The effective electron mass of ScSbTeSe2 (R3m) should come to 0.76 mₑ, within 0.01 mₑ. The question is which strain along [1-100] under uniaxial stress achieves this, and r2SCAN+rVV10 calculations in VASP 6.6.1 settle it. The calculations could be run only at 0, +0.75, +1.5 and +2.25 %.

At 0 %, the first calculation yields 0.61 mₑ. Starting at one end of the range gave a value below the target. The search can now only go in one direction. It continues with +1.5 %. The result there is 0.71 mₑ.

The last two runs define a straight line. It hits the target at roughly +2.25 %. At +2.25 %, the nearest setting, the value is 0.76 mₑ. This meets the target closely enough, and the search ends.